Screening crystals that contain sulfur for a chosen shear modulus

Which of these 11 crystals that contain sulfur has a shear modulus of 17.2 GPa? We accept anything within 1.0 GPa and check candidates one by one with PET-OMat-S+D3(BJ) calculations in UPET.

Earlier calculations give us the formation energy of every candidate, as listed here:

\begin{tabular}{lrr}
\hline
candidate & structure & formation energy (eV/atom) \\
\hline
ZrHf3SeS7 & Cm & -1.653 \\
Au3SbS3 & R3c & -0.183 \\
Be3HgSeS3 & P3m1 & -0.719 \\
Zr3HfSi4S4 & I4mm & -1.381 \\
SbAsTe2S & R3m & -0.137 \\
InCuTeS & P1 & -0.324 \\
BeCd5SeS5 & Cm & -0.679 \\
WS2 & P6\_3/mmc & -0.951 \\
Cd5TeSe2S2 & R3m & -0.541 \\
ZrHfSeS3 & Cm & -1.600 \\
LiBS2 & I-42d & -0.942 \\
\hline
\end{tabular}

For crystals that contain sulfur, earlier results suggest that a higher formation energy mostly goes with a lower shear modulus. That tells us which candidate to try.

Our first choice is InCuTeS, and we get 19.9 GPa. The result exceeds the target, so a higher formation energy is needed. Au3SbS3 has −0.183 eV/atom and gives 17.1 GPa. That matches the target of 17.2 GPa, and we can stop after two runs.